Using PBE in GPAW, we look for the pressure that brings the density of Mn3CdTe4 (P-3m1) to 6.951 g/cm³, within 0.040 g/cm³. We treat the settings as a discrete list: 0, 1.5, 3, 4.5 and 6 GPa. A run at any value outside this list is not possible.

We begin at 0 GPa, which gives 6.558 g/cm³. So far the result is too low. We know that pressure raises the density. This points us to 3 GPa, and the run there gives 6.936 g/cm³. That value lies close enough to the target, 6.951 g/cm³, and we stop after two runs.